# Biaxial strain in the (001) plane as a control parameter for the density of In2BSbAs2 (Imm2)

The biaxial strain in the (001) plane at which the density of In2BSbAs2 (Imm2) reaches 6.00 g/cm³, within 0.01 g/cm³, was determined from LDA calculations performed with SIESTA 5.4.2. The available settings are restricted to -2.25, -1.5, -0.75 and 0 %.

The first calculation, performed at 0 %, yielded 5.90 g/cm³.

The value obtained so far was too low. Since stretching a crystal usually lowers its density, the search moved to −1.5 %, which gave 6.00 g/cm³. The deviation from the target of 6.00 g/cm³ is smaller than the tolerance, and the search was stopped at this point.